Calculations with PET-OMat-S, run in UPET 0.3.1, are used here to find the biaxial strain in the (010) plane that brings the volume per atom of FeCoNi2 (Pmm2) to 11.138 Å³ within 0.010 Å³. The calculations can only be run at a fixed set of settings: 0, +0.8, +1.6 and +2.4 %.

The search opens at +2.4 %, with a result of 11.210 Å³. It is well established that stretching a crystal usually gives it more volume. Given that the current value is too high, +0.8 % is the natural next choice, and it yields 11.071 Å³. Going by a straight line through the last two runs, the target should be near +1.57 %. The nearest setting, +1.6 %, produces 11.143 Å³. Close enough: the search is complete.

All the runs mentioned so far appear in the table below, listed in the order in which they were made.

| strain (%) | volume per atom (Å³) |
|---|---|
| 2.4 | 11.210 |
| 0.8 | 11.071 |
| 1.6 | 11.143 |